This search looks for the biaxial strain in the (0001) plane that brings the maximum zone-centre phonon frequency without LO shift of Al2O3 (R-3c) to 915.11 cm⁻¹ within 2.00 cm⁻¹. All runs use rigid-ion Morse in LAMMPS. Runs are possible only at the following settings: -2, -1, 0, +1 and +2 %.

At 0 %, the first result is 925.83 cm⁻¹. That is too high, and one run does not show which way to go, so a second run follows at -1 %. It gives 936.25 cm⁻¹.

From the last two runs, a straight line puts the target at about +1.0 %. Closest to that is +1 %, with a result of 915.55 cm⁻¹. Being within the tolerance, this result concludes the search.